The target is an effective electron mass of 0.38 mₑ, within 0.01 mₑ. There are 9 crystals of three elements to choose from. Candidates are calculated one by one, using PBEsol in Elk. The structures came from an earlier relaxation. That relaxation used PBE. The minimum direct gap of every candidate is known from earlier calculations. Here they are.

| candidate | structure | minimum direct gap (eV) |
|---|---|---|
| NaLiCl2 | P4/mmm | 5.2 |
| NaBeAs | half-Heusler | 1.7 |
| CaHfO3 | cubic perovskite | 3.9 |
| K2Sn2O3 | R-3m | 1.2 |
| Ga2CS | P3m1 | 1.0 |
| YAlO3 | P3m1 | 2.8 |
| ScInN2 | P4/mmm | 0.6 |
| TiNiSi | half-Heusler | 1.3 |
| Al4AsP3 | P-4m2 | 1.4 |

Among crystals of three elements, a larger minimum direct gap mostly goes with a larger effective electron mass. Earlier results show this. We use it to pick the next candidate.

Start with ScInN2. The calculation gives 0.09 mₑ.

This lies below the target. A larger minimum direct gap should help. YAlO3 is taken next, with a minimum direct gap of 2.8 eV. The result is 0.38 mₑ.

The value lies within the tolerance. The crystal we wanted has been found.